# Adjustment of biaxial strain in the (010) plane to set the band gap of Zn2Cd4Te5Se (Pmm2)

The band gap of Zn2Cd4Te5Se (Pmm2) was to be brought to 1.83 eV, within 0.01 eV, by choice of the biaxial strain in the (010) plane. The runs used PBE0@PBE in GPAW. Relaxation of the structures had been done with r2SCAN, ahead of the calculations listed here. The set of settings was fixed in advance at 0, +0.8, +1.6 and +2.4 %, so runs could be made at these values only.

A first run at 0 % gave 2.12 eV. After the first run at an extreme setting gave a value that was too high, the search was limited to settings on one side. The result for +0.8 % was 2.03 eV. From the last two runs, a linear estimate pointed to about +2.58 %. At +2.4 %, the nearest setting available, the result was 1.84 eV. This was close enough to 1.83 eV, and the search was closed after three runs.